Among 13 crystals of three elements, one with a density of 4.84 g/cm³, within 0.40 g/cm³, is sought. Calculations use r2SCAN in VASP 6.6.1, one candidate per run. The table gives the known mean atomic mass of every candidate.

| candidate | mean atomic mass (u) |
|---|---|
| Mg2TeSe (Pmn2_1) | 63.80 |
| WSiGe (C2/m) | 94.85 |
| Si7PbC8 (F-43m) | 31.24 |
| V2WC3 (P-62c) | 53.63 |
| HfTaC2 (Cm) | 95.87 |
| LiPSe2 (Cc) | 48.96 |
| TiNiSi (Pnma) | 44.88 |
| InAgSn (P3m1) | 113.80 |
| NiPt2Sn (P4/mmm) | 141.89 |
| TiMoN2 (P-6) | 42.96 |
| Cu3BiTe4 (I-42m) | 113.75 |
| AlB3P4 (Cm) | 22.91 |
| AlB5N6 (P3m1) | 13.76 |

Among crystals of three elements, a higher mean atomic mass has mostly gone with a higher density in earlier results. The search uses this to choose candidates.

First run: InAgSn, giving 8.04 g/cm³.

WSiGe follows, chosen for its lower mean atomic mass of 94.85 u. Result: 11.06 g/cm³.

WSiGe does not follow the rule of thumb. Its result moved away from the target, so mean atomic mass alone does not decide. Si7PbC8 follows, chosen for its lower mean atomic mass of 31.24 u. Result: 4.64 g/cm³.

The result lies within the tolerance, so the search stops at this crystal.